Calculations with MACE-MPA-0+D3(BJ) in MACE are used to determine the biaxial strain in the (0001) plane at which Zn6Te2SeS3 (P3m1) has a strain normal to the plane of -0.812 %, to within 0.100 %. It should be kept in mind that the calculations were restricted to -1.6, -0.8, +0.8 and +1.6 %.

We begin at +1.6 %, where the calculation yields -0.997 %.

The current value is too low, and the physics offers a clear guide here: a crystal that is stretched in a plane usually gets thinner across it. Following this, the search turns to -0.8 %, where the value is 0.532 %.

With the target between the values at -0.8 % and +1.6 %, a run at the intermediate setting +0.8 % follows. It yields -0.500 %.

Between the adjacent settings +0.8 % and +1.6 %, the results enclose the target of -0.812 %, but each lies outside the tolerance, so no setting qualifies. The closest result, -0.997 %, comes from +1.6 %. A linear estimate puts the crossing at about +1.30 %.

For reference, all of these runs are collected in the following table in the order they were made.

<table>
<tr><th>strain (%)</th><th>normal strain (%)</th></tr>
<tr><td>1.6</td><td>-0.997</td></tr>
<tr><td>-0.8</td><td>0.532</td></tr>
<tr><td>0.8</td><td>-0.500</td></tr>
</table>